Setting the pressure so that CsRbPb2I6 (P4/mmm) has the required minimum direct gap

We seek the pressure at which CsRbPb2I6 (P4/mmm) has a minimum direct gap of 0.48 eV (tolerance 0.03 eV). The minimum direct gap is calculated with PBEsol, using GPAW. The runs are restricted to 0, 1.5, 3, 4.5 and 6 GPa, and no other settings are available.

The first run, at 0 GPa, gives 1.14 eV. The first run, at the outermost setting, gave a value that is too high. With that, the search can only move in one direction. Next comes 3 GPa, with a result of 0.65 eV. A straight line through the two latest results meets the target near 4.0 GPa, so the next run is at 4.5 GPa: 0.48 eV. The result agrees with the target of 0.48 eV within the tolerance, so no further runs are needed.

All the runs mentioned so far are given in the table below, in the order of calculation.

| pressure (GPa) | minimum direct gap (eV) |
|---|---|
| 0 | 1.14 |
| 3 | 0.65 |
| 4.5 | 0.48 |